**Determination of the thickness of a film with (100) faces that yields a prescribed minimum direct gap in KCdSb (P4/nmm)**

At which thickness of a film with (100) faces does the minimum direct gap of KCdSb (P4/nmm) come to 0.907 eV, within 0.020 eV? This is determined below with r2SCAN in GPAW. The settings considered here are restricted to 4.8, 9.6, 14.4 and 19.2 Å.

A first calculation at 19.2 Å gives 0.527 eV. The first calculation used the setting at one end of the range and gave a value below the target. The search was accordingly restricted to the remaining side, where 9.6 Å yielded 0.793 eV.

The previous step fell short in the right direction. The next run is therefore made at 4.8 Å, giving 0.905 eV. With this value, the target of 0.907 eV is met within the tolerance, so the search was ended after three runs.